The target is an effective electron mass of 0.893 mₑ for ScAl3N4 (P3m1), within 0.005 mₑ. The setting to vary is pressure. Each run uses LDA in Quantum ESPRESSO. Before these calculations, the structures were relaxed. The method for that step was PBEsol. The settings at which a calculation may be performed are restricted to 0, 4, 8 and 16 GPa.

Start at 0 GPa. The result is 0.922 mₑ. The first run used a setting at one end of the range. Its result was too high. Only settings on one side remain. The next run uses 4 GPa. It gives 0.901 mₑ. The direction was right. The step was too short. So 8 GPa is next, and it gives 0.878 mₑ. Here the search stops without success. The results for 4 GPa and 8 GPa lie on either side of 0.893 mₑ. No setting sits between these two. Neither result falls within the tolerance. Of the two, 4 GPa is closer, giving 0.901 mₑ. A linear estimate places the target near 5.4 GPa.